# Screening crystals that contain aluminium by band gap

The task is to find, among 12 crystals that contain aluminium, a crystal with a band gap of 5.7 eV, to within 0.1 eV. Each candidate is calculated separately with SCAN in VASP 6.6.1.

Earlier calculations give the formation energy of each candidate. The table below lists these values.

```json
[
  {"candidate": "ScAlN2 (R-3m)", "formation energy (eV/atom)": -1.79},
  {"candidate": "Al3NiIrRu (P3m1)", "formation energy (eV/atom)": -0.99},
  {"candidate": "AlP (WC type)", "formation energy (eV/atom)": -0.15},
  {"candidate": "Al2Cu3Ag (P3m1)", "formation energy (eV/atom)": -0.07},
  {"candidate": "AlAuAsCl (R3m)", "formation energy (eV/atom)": -0.52},
  {"candidate": "YAlO3 (R-3c)", "formation energy (eV/atom)": -3.73},
  {"candidate": "TiAl (P4/mmm)", "formation energy (eV/atom)": -0.45},
  {"candidate": "YAlO3 (P3m1)", "formation energy (eV/atom)": -3.36},
  {"candidate": "CaTiAl2O6 (P4/mmm)", "formation energy (eV/atom)": -2.98},
  {"candidate": "Ti2Al2Cu2PtRh (P-4m2)", "formation energy (eV/atom)": -0.86},
  {"candidate": "AlAs (Pa-3)", "formation energy (eV/atom)": -0.43},
  {"candidate": "Al6Sb3As2P (Cm)", "formation energy (eV/atom)": -0.37}
]
```

A trend from earlier results guides the choice. Among crystals that contain aluminium, those whose formation energy is higher mostly have a band gap that is smaller.

First in line is Al3NiIrRu. The calculated band gap is 0.0 eV. That is too low, so next we pick a crystal with a lower formation energy: YAlO3 (R-3c), at -3.73 eV/atom. It gives 5.7 eV. This is within the tolerance of the target, so this crystal is the one we were looking for.